The question here is which of 11 crystals that contain niobium has a maximum zone-centre phonon frequency without LO shift of 158 cm⁻¹, within 20 cm⁻¹. We calculate the maximum zone-centre phonon frequency without LO shift for one candidate at a time with PET-OMat-S in UPET.

Known mean atomic mass of the candidates:

| candidate | structure | mean atomic mass (u) |
|---|---|---|
| ZrTa2Nb2N5 | R-3m | 71 |
| Nb2Se8I | I422 | 86 |
| HfTa2NbN4 | Pmm2 | 86 |
| Nb2Ru3N5 | R-3m | 56 |
| Ta2Nb | P-3m1 | 152 |
| NbGaCu4O8 | I-4m2 | 39 |
| Nb2AlCoS2 | Pm | 56 |
| Nb3CoNi4Si4 | Pm | 57 |
| ZrHfNbN3 | I4mm | 67 |
| ZrNbCN | P3m1 | 53 |
| HfNb2N3 | P2/m | 68 |

Earlier results for crystals that contain niobium show that those with a higher mean atomic mass mostly have a lower maximum zone-centre phonon frequency without LO shift. We use that to pick the next candidate.

Starting with Nb2Se8I, we get 298 cm⁻¹. That is too high. The next candidate, Ta2Nb, has a higher mean atomic mass (152 u) and gives 162 cm⁻¹. This crystal meets the target of 158 cm⁻¹ within the tolerance, and the search ends.